The pressure is varied until the effective electron mass of ZrTi2GeO8 (Cm) comes to 1.15 mₑ, within 0.01 mₑ. The runs use r2SCAN in VASP. The available settings are 0, 2.5, 5 and 10 GPa, and no others can be run.

Starting at 0 GPa, the calculation gives 1.20 mₑ.

The result of the first run, taken at an end of the available settings, is too high. This leaves the settings on one side only. With 5 GPa, the calculation gives 1.15 mₑ.

This is within the tolerance, and the search ends after two runs.